Search among crystals that contain oxygen for a target mean nearest-neighbour distance

The task is to find which of 16 crystals that contain oxygen has a mean nearest-neighbour distance of 1.45 Å, within 0.02 Å. The mean nearest-neighbour distance is calculated for one candidate at a time, with SevenNet-l3i5 in SevenNet. Each candidate appears below with its known mean atomic mass.

| candidate | mean atomic mass (u) |
|---|---|
| Sr6GeSnO2 (Pmma) | 74.91 |
| Ba2ScTaO6 (P4/mmm) | 59.66 |
| MgCO3 (Pnma) | 16.86 |
| NbRuPb2O6 (P4/mmm) | 70.44 |
| ScPb2SbO6 (Fm-3m) | 67.71 |
| SrCaTi2O6 (Fm-3m) | 31.94 |
| Cd2SnO4 (Pbam) | 58.22 |
| AlPO4 (P3_121) | 20.33 |
| Li2ZnGeO4 (C2/m) | 26.99 |
| Nb6PbO16 (Amm2) | 44.37 |
| Mg4ZnCdO6 (Cm) | 30.92 |
| ZrHf3O8 (C2/c) | 62.89 |
| Sr2RuPbO6 (P4/mmm) | 57.95 |
| Sr2HfTiO6 (P4/mmm) | 49.76 |
| NaLaZr2O6 (Pmm2) | 44.03 |
| HfTiO4 (I-4m2) | 48.39 |

The choice of candidates is guided by earlier results. For crystals that contain oxygen, those with a higher mean atomic mass mostly have a larger mean nearest-neighbour distance.

1. AlPO4 is calculated first. It gives 1.57 Å.
2. The result is too high. So the search turns to a lower mean atomic mass. The choice is MgCO3, at 16.86 u. Its result is 1.46 Å.

The result matches the target of 1.45 Å within the tolerance. The search ends with this crystal.